Crystals of space group Cm: selection by band gap

Search among 11 crystals of space group Cm for a band gap of 1.25 eV (tolerance 0.07 eV). Each candidate run separately, r2SCAN in the unnamed code. Relaxation was done separately, with PBE.

Candidates with their known mean atomic mass:

```
candidate,mean atomic mass (u)
Zn4CdSnO6,49
YScGa2N4,41
AlGa2In2As2P3,64
GaAlAs2,62
Nb3CoNi7,68
Co5Pt3Si8,69
Ge2Sn5C5,67
Y2TaAsO8,47
Fe2CoNi,57
Cd5Se2S3,82
ZnCd4Hg3Se8,109
```

Previous results for crystals of space group Cm: higher mean atomic mass, mostly smaller band gap. Used to order the candidates.

1. First candidate: Y2TaAsO8. Band gap: 3.07 eV.
2. Too high, so the search moves to a higher mean atomic mass. Co5Pt3Si8, with 69 u, gives 0.00 eV.
3. A line through the last two points gives mean atomic mass near 60 u. GaAlAs2, at 62 u, is nearest. Result 1.28 eV.

Accepted as the crystal looked for. Total: three runs.